### Crystals of space group P-3m1 screened by Young's modulus

Among 10 crystals of space group P-3m1, a crystal with a Young's modulus of 55 GPa, within 9 GPa, was sought. Candidates were calculated one after another with SevenNet-0 in SevenNet 0.13.0.

Values of the volume per atom, taken from earlier calculations, were available for all candidates and are listed below.

```
candidate,volume per atom (Å³)
Zr2VCN2,11.438
ScGaAu2O4,13.413
Ce2ZrS6,22.641
AgAu5Sn6,23.928
CrW2MoN4,9.924
ScHf2C3,12.754
Ti2VCN2,9.633
AlCoCu2,12.361
Hf2VCN2,11.113
LaTiAl2O6,11.556
```

The choice of candidates followed earlier results for crystals of space group P-3m1, in which a larger volume per atom mostly came with a lower Young's modulus.

The first candidate was ScHf2C3, with a Young's modulus of 341 GPa. Since the value was above the target, the search moved to a larger volume per atom with AgAu5Sn6, at 23.928 Å³, which gave 21 GPa. A linear estimate through the last two results suggested a volume per atom near 22.741 Å³. The nearest remaining candidate, Ce2ZrS6 at 22.641 Å³, yielded 54 GPa. This crystal met the tolerance, and the search stopped after three runs.